For Sc2RuBiO6 (R3), we search for the biaxial strain in the (0001) plane that gives an in-plane stress of 2.81 GPa within 0.30 GPa, using MACE-MPA-0 in MACE. Runs exist only at the following settings: -1.5, -0.75, +0.75 and +1.5 %.

The first run, at -0.75 %, gives -1.40 GPa. So far the result is too low. Because more stretching needs more tensile stress, the next run uses +1.5 % and obtains 2.72 GPa. That matches the target of 2.81 GPa within the tolerance, and the search ends after two runs.